The question addressed here is at which biaxial strain in the (001) plane the volume per atom of BaPb (Cmcm) comes to 43.12 Å³ within 0.10 Å³. Calculations with MACE-MPA-0 in MACE provide the answer. Calculations are available only at the settings -1.6, -0.8, 0, +0.8 and +1.6 %.

A first calculation at 0 % yields 42.59 Å³. Physical reasoning fixes the next step. The present value is too low, and stretching a crystal usually gives it more volume, so the search continues with +0.8 %, giving 43.09 Å³. With the result inside the tolerance, the search is complete after two runs.